The strain along [0001] under uniaxial stress that gives BaTiO3 (R3m) a chosen band gap

For BaTiO3 (R3m), the band gap depends on strain along [0001] under uniaxial stress. The aim is a value of 2.05 eV, within 0.02 eV. The calculations are done with LDA in GPAW 26.7.0. The settings at which a calculation may be performed are restricted to -3, -1.5, 0, +1.5 and +3 %.

At 0 %, the first run yields 2.13 eV. The value is too high. With one run, the direction is open. A second run at +3 % yields 2.33 eV. A straight line through the last two runs reaches the target at about -1.2 %. The nearest available setting is -1.5 %. It gives 2.04 eV. The value is close enough to the target. No further runs are needed.